Screening crystals that contain nickel for a specified volume per atom

The question in this section is which of 12 crystals that contain nickel has a volume per atom of 12.186 Å³, to within 0.300 Å³. The volume per atom was calculated one candidate at a time with r2SCAN in VASP. The mean atomic mass of each candidate is already known and is listed in the table below.

```
candidate       structure  mean atomic mass (u)
NiAg11Sn3Sb            Pm                107.70
TiNi2O4            spinel                 32.75
NiAu3          Cu3Au type                162.40
InNiBi       half-Heusler                127.50
Ni3IrSi4               Cc                 60.08
Ni3N               P6_322                 47.52
Nb2NiPt              Pmm2                109.90
CoNiSiGe           Pmc2_1                 54.59
Fe2Ni         cubic Laves                 56.79
YNi3           Cu3Au type                 66.25
AlNi3          Cu3Au type                 50.77
ZrNiGe               Pnma                 74.18
```

For crystals that contain nickel, earlier results suggest that a higher mean atomic mass usually goes with a larger volume per atom. This trend helped to decide which candidate to try next.

The first candidate is InNiBi, and its volume per atom comes out as 21.686 Å³. As this is too high, a crystal with a lower mean atomic mass was needed, and TiNi2O4, at 32.75 u, gives 10.298 Å³. Based on a straight line through the last two results, the mean atomic mass needed is about 48.46 u. The closest remaining candidate is Ni3N (47.52 u), giving 9.637 Å³. The result for Ni3N moved away from the target, against the rule of thumb, so the mean atomic mass is clearly not all that matters. The search continues below. Since the result is too low, I moved to ZrNiGe, whose mean atomic mass is higher at 74.18 u, and this gives 15.538 Å³. A linear estimate based on the last two results suggests a mean atomic mass of about 59.04 u. Of the remaining crystals, Ni3IrSi4 (60.08 u) lies nearest to this, and its result is 12.592 Å³. The last two results give a linear estimate of about 58.14 u for the mean atomic mass. Among those left, Fe2Ni comes nearest at 56.79 u, and its result is 11.991 Å³. This lies close enough to the target of 12.186 Å³, so the search ended with this crystal after six runs.